The question addressed was which of 14 crystals that contain gallium would have a minimum direct gap of 2.56 eV with a tolerance of 0.10 eV. Calculations with WC in PySCF were performed on one candidate at a time. The crystal structures had been relaxed beforehand with PBEsol.

Values of the mean atomic mass, already known for every candidate, are given in the table below.

```json
[
  {"candidate": "GaAlAs2", "structure": "P3m1", "mean atomic mass (u)": 61.64},
  {"candidate": "Ga3AlN4", "structure": "P-43m", "mean atomic mass (u)": 36.52},
  {"candidate": "GaAl3N4", "structure": "P-43m", "mean atomic mass (u)": 25.84},
  {"candidate": "AlGa7N8", "structure": "P-4m2", "mean atomic mass (u)": 39.19},
  {"candidate": "GaInN2", "structure": "P3m1", "mean atomic mass (u)": 53.14},
  {"candidate": "Al3GaSb4", "structure": "Pm", "mean atomic mass (u)": 79.71},
  {"candidate": "ScGaN2", "structure": "P-4m2", "mean atomic mass (u)": 35.67},
  {"candidate": "YAl2GaN4", "structure": "P-42m", "mean atomic mass (u)": 33.58},
  {"candidate": "GaAl3As4", "structure": "Pm", "mean atomic mass (u)": 56.29},
  {"candidate": "Ga2B2PN3", "structure": "P3m1", "mean atomic mass (u)": 29.26},
  {"candidate": "CaGaGeH", "structure": "P3m1", "mean atomic mass (u)": 45.86},
  {"candidate": "GaP", "structure": "zinc blende", "mean atomic mass (u)": 50.35},
  {"candidate": "AlGaIn2N4", "structure": "P-42m", "mean atomic mass (u)": 47.80},
  {"candidate": "AlGaIn2As4", "structure": "P-42m", "mean atomic mass (u)": 78.25}
]
```

In earlier results for crystals that contain gallium, crystals whose mean atomic mass was higher mostly had a smaller minimum direct gap. Candidates were chosen with this in mind.

1. The first candidate was CaGaGeH, whose minimum direct gap came out as 0.82 eV.
2. To raise the result, a candidate with a lower mean atomic mass was selected, namely GaAl3N4 (25.84 u). It gave 3.33 eV.
3. A linear estimate based on the last two results gave a mean atomic mass of about 31.98 u. The candidate YAl2GaN4, with 33.58 u, was closest and resulted in 2.54 eV.

The value agreed with the target of 2.56 eV, so this crystal was taken as the one sought.